I am searching for the biaxial strain in the (111) plane that brings the minimum direct gap of ZnSe (zinc blende) to 1.750 eV, within 0.020 eV. Each run is an HSE06@PBE calculation in GPAW. The crystal structures had been relaxed with PBE before these calculations. Runs are possible at 0, +1, +2 and +3 % and at no other setting.

The first run, at 0 %, gives 2.119 eV.

My starting point was already at the end of the range, and the result there was too high. That leaves only one direction to go, so the next run was +1 %, which gave 1.992 eV.

A straight line through the last two runs reaches the target at about +2.9 %. The nearest setting available is +3 %, which gives 1.752 eV.

Close enough to 1.750 eV. Search done.

Below is each run I described above, listed in the order of running.

| strain (%) | minimum direct gap (eV) |
|---|---|
| 0 | 2.119 |
| 1 | 1.992 |
| 3 | 1.752 |